To find a formation energy of -0.2844 eV/atom within 0.0500 eV/atom among 14 crystals of space group Cm, we calculated the candidates one at a time with rev-vdW-DF2 in VASP 6.6.1. Here is the mean nearest-neighbour distance for each candidate, taken from earlier calculations.

| candidate | mean nearest-neighbour distance (Å) |
|---|---|
| GaIn3Se3S | 2.5637 |
| Sn4AsClF4 | 2.3332 |
| Sn4SbAs3Te8S2 | 2.8876 |
| Cd2Si2As3Br3 | 2.6106 |
| Sn4Sb3AsTe8S2 | 2.9785 |
| BiSbS3 | 2.5799 |
| HgPbSe2 | 2.7177 |
| ZnPb3O4 | 2.2445 |
| MgGeO2 | 1.9603 |
| Sn3Se4S2 | 2.6703 |
| BiSb3Te2Se4 | 2.8866 |
| Bi4TeSe3S2 | 2.9097 |
| Sn8Se7S | 2.7532 |
| W4Se5S3 | 2.4686 |

Earlier results for crystals of space group Cm show that those with a larger mean nearest-neighbour distance mostly have a higher formation energy. This helps decide which candidate to try next. The first candidate is Sn4AsClF4, with a formation energy of -1.4737 eV/atom. The result is below the target, so the next candidate should have a larger mean nearest-neighbour distance. Sn4Sb3AsTe8S2, with 2.9785 Å, comes out at -0.2365 eV/atom. So this is the crystal we were looking for.